Using GFN1-xTB in tblite 0.8.0, we work through 12 crystals of space group P-6m2, one at a time, in search of an elastic constant C11 of 406.62 GPa within 10.00 GPa. For each candidate, the mean nearest-neighbour distance is already known from earlier calculations:

| candidate | mean nearest-neighbour distance (Å) |
|---|---|
| SiGe | 2.46 |
| NbW2MoS8 | 2.43 |
| NbWMo2S8 | 2.44 |
| AlB5P6 | 1.99 |
| BP | 1.86 |
| TaW3S8 | 2.42 |
| Ti3SeS2 | 2.56 |
| TaMo3S8 | 2.46 |
| BAs | 1.93 |
| TaWMo2S8 | 2.44 |
| WMoSe4 | 2.55 |
| WMoSe2S2 | 2.49 |

Earlier results for crystals of space group P-6m2 show that those with a larger mean nearest-neighbour distance mostly have a lower elastic constant C11. This guides the choice of candidates. We begin with WMoSe2S2, which gives 166.61 GPa. We continue with BP, whose mean nearest-neighbour distance is smaller at 1.86 Å, because the last result is too low. This yields 411.69 GPa. This crystal meets the target of 406.62 GPa, and the search stops.